The goal is a formation energy of -0.2795 eV/atom for Ni4SiGe (Pmn2_1), give or take 0.0070 eV/atom. The question is what share of Ni replaced by Ru gets there. We use MACE-MPA-0 calculations in MACE to find out. Runs were possible at a fixed set of settings only. These were 0, 25, 62.5, 75 and 100 %.

The search begins at 62.5 %, with a result of -0.3001 eV/atom. The result is below the target. We need a second point to learn the direction. At 100 %, we get -0.2420 eV/atom. Fitting a straight line to the last two runs gives about 76 %. So the next run is at 75 %. It gives -0.2819 eV/atom. The target is reached, and the search ends after three runs.